## Finding the biaxial strain in the (001) plane at which Ta2VC3 (I4/mmm) reaches a set volume per atom

For Ta2VC3 (I4/mmm), find the biaxial strain in the (001) plane at which the volume per atom comes to 10.82 Å³ within 0.02 Å³. Each run is a calculation with r2SCAN in GPAW. At settings other than -0.75, 0, +0.75 and +1.5 %, no runs are possible.

To begin, 0 % is tried, giving 10.56 Å³. So far the result is too low, and stretching a crystal usually gives it more volume. This points to +0.75 % as the next setting. It gives 10.69 Å³. Drawing a straight line through the last two results puts the target at about +1.50 %, so +1.5 % is run next and gives 10.82 Å³. Since this lies within the tolerance of the target value, no further runs are needed.